We want to find the strain along [11-20] under uniaxial stress at which TiCr3Al2C2 (P3m1) attains a mean nearest-neighbour distance of 2.1460 Å, to within 0.0004 Å. This is done with a series of calculations using MACE-MPA-0 in MACE 0.3.16. A run is possible at each of 0, +1, +2 and +3 %, and these are the only settings we can use.

We begin at 0 %, where the calculation yields 2.1544 Å.
An extreme setting was used for the first run, and the value it produced is too high. This leaves settings on one side only, and the natural next step is +2 %. That run gives 2.1487 Å.
Drawing a straight line through the two latest results, we expect the target near +2.9 %. We therefore run at +3 %, the closest setting available, and obtain 2.1458 Å.
This meets the target of 2.1460 Å within the tolerance, and so the search is finished.